# The density of states near the Fermi level of FeNi5 (P-3m1) as a function of pressure

We look for the pressure that brings the density of states near the Fermi level of FeNi5 (P-3m1) to 1.349 states/eV per atom, to within 0.004 states/eV per atom, calculating with PBEsol in Quantum ESPRESSO. The calculations start from structures that had already been relaxed with PBE. The settings available for the runs were 0, 2, 4, 6 and 8 GPa, and no others.

We start at 0 GPa, which gives 1.977 states/eV per atom. Because the starting setting was already at the edge of the range, a result that is too high leaves the search with only one direction to move in. Trying 4 GPa next gives 1.361 states/eV per atom.

The direction was right, the step too small. At 6 GPa, further on, the result is 1.350 states/eV per atom. With this result inside the tolerance, we can stop the search.